We sought, among 13 crystals of space group P-6m2, a crystal with an elastic constant C33 of 257.98 GPa to within 20.00 GPa. Candidates were calculated one after another with PET-OMAD-S using UPET 0.3.1. The volume per atom of each candidate, known from earlier calculations, is listed in the following table.

```
candidate  volume per atom (Å³)
Zr3MoN4                   11.18
InCuAg2                   16.98
HfNbC2                    12.04
Pd2SnBi                   20.87
Zr3HfAlN3                 13.81
NiRh3                     12.81
La2Sc2Si3                 27.97
TaMo4CN4                  10.09
Ag6RhIr                   15.86
K2Be2AsP                  21.23
GaIr2Pb                   18.52
HfTiN2                    10.34
Zr2HfN3                   11.60
```

The choice of candidates was guided by earlier results for crystals of space group P-6m2, in which a larger volume per atom mostly goes with a lower elastic constant C33. We began with InCuAg2, for which the elastic constant C33 is 142.89 GPa. As the result falls short of the target, we turned to a crystal with a smaller volume per atom, namely Zr3HfAlN3 (13.81 Å³), which yields 291.04 GPa. A straight line through the two most recent results meets the target at a volume per atom near 14.52 Å³. The nearest remaining candidate, Ag6RhIr with 15.86 Å³, gives 255.62 GPa. With the tolerance met, this crystal is identified as the one sought.